The biaxial strain in the (0001) plane at which the maximum zone-centre phonon frequency without LO shift of ZrHf (WC type) comes to 128.1 cm⁻¹, within 0.7 cm⁻¹, is sought. Calculations were performed with r2SCAN in VASP. No settings other than 0, +1, +2 and +3 % were considered in the calculations.

First, a run at 0 % is performed, giving 120.4 cm⁻¹. A value that was too low was obtained in the first run, which used one of the two extreme settings. The remaining candidates all lay on one side, and +1 % was taken next. The result was 122.9 cm⁻¹.

A straight line through the last two runs reaches the target at about +3.1 %. The nearest available setting is +3 %, which gives 134.4 cm⁻¹. The target is estimated at about +1.9 % by a straight line through the two latest runs. The nearest setting that can be used is +2 %, and it gives 128.3 cm⁻¹. This value lies within the tolerance, so the search was concluded after four runs.